A search over the share of Al replaced by Ga for a target volume per atom in AlP (zinc blende)

For AlP (zinc blende), the task is to find the share of Al replaced by Ga at which the volume per atom comes to 21.025 Å³, give or take 0.020 Å³. The runs were done with PBE in GPAW. Keep in mind that we can only run the calculations at 0, 25, 50, 75 and 100 %, so the answer has to be one of those settings.

I started at 0 %, which gives 20.927 Å³.

Starting at an extreme setting has a useful consequence here: the value was too low, so every remaining candidate lies on the same side. The next run used 25 % and returned 21.023 Å³. Since this is within the tolerance, the search is finished, with two runs in total.